**Finding the pressure at which Ti2NbAlC2 (P3m1) has a given lattice parameter a**

We want the lattice parameter a of Ti2NbAlC2 (P3m1) to be 3.043 Å, within 0.003 Å. The question is which pressure gives this. Calculations with SevenNet-0 in SevenNet 0.13.0 answer it. The allowed settings are 0, 3, 6, 9 and 12 GPa. We cannot run a calculation at any other setting.

Start with 0 GPa. The calculation returns 3.101 Å.

The value so far is too high. We know that pressure usually shortens the lattice parameters. So the next setting is 3 GPa, on the side this points to. It gives 3.085 Å.

By a linear estimate, the target is reached at about 10.9 GPa. We take 12 GPa, the nearest setting. The run gives 3.042 Å.

This is within the tolerance, so the search ends.